The aim was to find which of 13 crystals of space group F-43m has a Young's modulus of 80 GPa to within 9 GPa. Candidates were calculated one after another with the unnamed plane-wave code at the r2SCAN level.

Below, the volume per atom known from earlier calculations is tabulated for each of the candidates.

| candidate | volume per atom (Å³) |
|---|---|
| Mg4SiGeO8 | 9.694 |
| MgIn4CdO8 | 13.372 |
| TiTaAlW | 16.233 |
| TiMnIrGe | 13.293 |
| MgIn4HgS8 | 22.959 |
| SnSiO4 | 22.205 |
| ZrMnIrGe | 14.853 |
| TiSiO4 | 20.462 |
| Li2ZnAl | 14.720 |
| AlAgPtRu | 14.816 |
| TaAlWMo | 16.015 |
| CsLiCrO4 | 19.087 |
| HfMnIrGe | 14.616 |

Among crystals of space group F-43m, a larger volume per atom has been found in earlier results to go mostly with a lower Young's modulus, and the selection was guided accordingly.

1. The first candidate was TaAlWMo, for which a Young's modulus of 112 GPa was obtained.
2. A crystal with a larger volume per atom was required, since the result was too high. For TiTaAlW, with 16.233 Å³, the calculation yielded 168 GPa.
3. The result for TiTaAlW moved away from the target, contrary to the rule of thumb, which indicates that the volume per atom is not the only factor. The search was nevertheless continued. Since the value exceeded the target, TiSiO4, with a larger volume per atom of 20.462 Å³, was calculated next, yielding 77 GPa.

This crystal is therefore the one that was sought, and the search was ended.